Take 10 films with (10-10) faces that contain phosphorus. We're looking for an ionisation energy of 2.584 eV, to within 0.020 eV. We compute one candidate at a time, with r2SCAN in the unnamed plane-wave code. Earlier calculations gave the band gap for every candidate. The table lists them.

```json
[
  {"candidate": "Al3In3SbAs3P2(10-10)", "crystal structure": "P31m", "film": "6.2 Å", "band gap (eV)": 1.21},
  {"candidate": "BaNaP(10-10)", "crystal structure": "P-62m", "film": "6.8 Å", "band gap (eV)": 0.79},
  {"candidate": "In6SbAs3P2(10-10)", "crystal structure": "P31m", "film": "19.3 Å", "band gap (eV)": 0.88},
  {"candidate": "Ga2InP3(10-10)", "crystal structure": "P6_3mc", "film": "10.2 Å", "band gap (eV)": 1.35},
  {"candidate": "In6PN5(10-10)", "crystal structure": "P31m", "film": "5.5 Å", "band gap (eV)": 0.90},
  {"candidate": "AlP(10-10)", "crystal structure": "wurtzite", "film": "13.4 Å", "band gap (eV)": 2.09},
  {"candidate": "InP(10-10)", "crystal structure": "wurtzite", "film": "3.6 Å", "band gap (eV)": 2.10},
  {"candidate": "Al3In3Sb2AsP3(10-10)", "crystal structure": "P31m", "film": "6.3 Å", "band gap (eV)": 0.85},
  {"candidate": "GaP(10-10)", "crystal structure": "wurtzite", "film": "16.6 Å", "band gap (eV)": 1.64},
  {"candidate": "In6SbAs2P3(10-10)", "crystal structure": "P31m", "film": "13.0 Å", "band gap (eV)": 1.17}
]
```

In films with (10-10) faces that contain phosphorus, earlier results link the two. A larger band gap mostly means a higher ionisation energy. We let that steer the choice.

1. The first run is InP(10-10), and it gives 5.494 eV.
2. The value is too high, so we move to a smaller band gap. We take BaNaP(10-10) (0.79 eV) and get 2.575 eV.

Target met. BaNaP(10-10) gives 2.575 eV, after two runs in total.